The aim was to find the pressure at which the lattice parameter a of Nb2SnO6 (P-3m1) reached 3.6009 Å, within 0.0010 Å. This was done with PBEsol calculations in Quantum ESPRESSO 7.5. The calculations were restricted to the settings 0, 2, 4 and 6 GPa, and no other values were accessible.

The first value obtained, at 4 GPa, was 3.5917 Å.

At this stage the result was too low. It is known that pressure usually shortens the lattice parameters, so the search moved to 2 GPa. There the value was 3.6014 Å.

The result lay within the tolerance of the target, so the search for 3.6009 Å was complete after two runs.

By interpolation between the runs, the value of exactly 3.6009 Å would have been obtained at about 2.10 GPa.